Searching crystals that contain fluorine for a target minimum direct gap

Which of 15 crystals that contain fluorine has a minimum direct gap of 5.2 eV, within 0.2 eV? We calculate the minimum direct gap one candidate at a time with PBE+U in GPAW 26.7.0. We relax the crystal structures with PBEsol before these calculations. The table lists the mean atomic mass of each candidate, which is already known.

| candidate | mean atomic mass (u) |
|---|---|
| FeF2 (rutile) | 31.3 |
| KNa2ScF6 (Fm-3m) | 24.4 |
| LiTaF3 (R-3) | 49.0 |
| KNa2AlF6 (Fm-3m) | 22.6 |
| NiF2 (rutile) | 32.2 |
| KNa2TlF6 (Fm-3m) | 40.3 |
| K2AgF3 (P-3m1) | 40.5 |
| LiVF3 (R-3) | 23.0 |
| CsLiNiF6 (F-43m) | 34.7 |
| CsKNiF6 (F-43m) | 38.3 |
| CsRbNiF6 (F-43m) | 43.5 |
| MnF2 (rutile) | 31.0 |
| KNa2IrF6 (Fm-3m) | 39.1 |
| ZnF2 (rutile) | 34.5 |
| CsNaNiF6 (F-43m) | 36.5 |

Earlier results for crystals that contain fluorine suggest a rule of thumb. If the mean atomic mass is higher, the minimum direct gap is mostly smaller, and this steers the search.

Our first calculation, for FeF2, yields 2.9 eV. The result is too low. Next comes LiVF3, whose mean atomic mass is lower at 23.0 u, and it yields 4.2 eV. This is too low, so we move to a crystal with a lower mean atomic mass: KNa2AlF6, with 22.6 u. It gives 5.3 eV. This crystal meets the target of 5.2 eV, so the search ends after three runs.